### Finding the biaxial strain in the plane normal to [001] that gives BaZrO3 (cubic perovskite) a wanted volume per atom

Using PBE in the unnamed plane-wave code, we calculate the volume per atom of BaZrO3 (cubic perovskite) at several values of the biaxial strain in the plane normal to [001] until it reaches 15.00 Å³, within 0.03 Å³. Here the available settings are -3, -1.2, -0.6 and 0 %, and results exist for no others.

A first calculation at 0 % yields 15.11 Å³. We know that stretching a crystal usually gives it more volume. With the value so far too high, this tells us to continue with -0.6 %, and that run yields 14.98 Å³. The result agrees with 15.00 Å³ to within the tolerance, and no further runs are needed.